We want the density of states near the Fermi level of Ti (hcp) to be 2.09 states/eV per atom, within 0.03 states/eV per atom. The question is which thickness of a film with (10-10) faces gives this. Calculations with PBE in VASP answer it. Only the following settings can be computed: 5.1, 7.6, 10.2 and 12.7 Å.

At 12.7 Å, the first calculation gives 1.56 states/eV per atom. Since the first run sits at the end of the range and gives a value that is too low, only one direction is open. We try 10.2 Å. This gives 1.68 states/eV per atom. The value moved toward the target but did not reach it. So we continue to 5.1 Å. It gives 2.10 states/eV per atom. The result lies within the tolerance. We are done after three runs.

We now collect the runs in one table. They appear in the order in which they were made.

| thickness (Å) | DOS within 0.2 eV of the Fermi level (states/eV per atom) |
|---|---|
| 12.7 | 1.56 |
| 10.2 | 1.68 |
| 5.1 | 2.10 |